## Crystals that contain hafnium: selection by formation energy

Calculations with rev-vdW-DF2 in Quantum ESPRESSO, made for one candidate at a time, are used to identify which of 12 crystals that contain hafnium has a formation energy of −1.55 eV/atom, within 0.05 eV/atom. Listed below is the mean atomic mass of each candidate, known before the search.

| candidate | structure | mean atomic mass (u) |
|---|---|---|
| Hf2PtSn2Te10 | P3m1 | 137.70 |
| HfPtTe2Se2 | P2/m | 131.12 |
| Zr2Hf3S10 | C2/m | 69.23 |
| ZrHfBr4Cl2 | C2/m | 82.53 |
| Hf2PtSn2Se10 | P3m1 | 105.28 |
| HfTiTeSe3 | P2_1/m | 98.48 |
| Hf2PtSn2S10 | P3m1 | 74.01 |
| HfMoTe2S2 | P-6m2 | 98.96 |
| ZrHf3Se4S4 | P3m1 | 89.23 |
| ZrHfPtSe6 | R3 | 104.29 |
| ZrHf2Se5S | Cm | 97.24 |
| HfCl3 | P6_3/mcm | 71.21 |

For crystals that contain hafnium, earlier results indicate that the formation energy is mostly higher where the mean atomic mass is higher. This trend guides the choice.

The first candidate is Hf2PtSn2Te10, with a calculated formation energy of −0.42 eV/atom. This is too high, so a crystal with a lower mean atomic mass comes next: ZrHfBr4Cl2, whose mean atomic mass is 82.53 u. It gives −1.72 eV/atom. A linear estimate puts the target at a mean atomic mass of about 89.74 u. Of the remaining crystals, ZrHf3Se4S4 is nearest, at 89.23 u, and it yields −1.53 eV/atom. That crystal meets the target of −1.55 eV/atom, and the search stops here.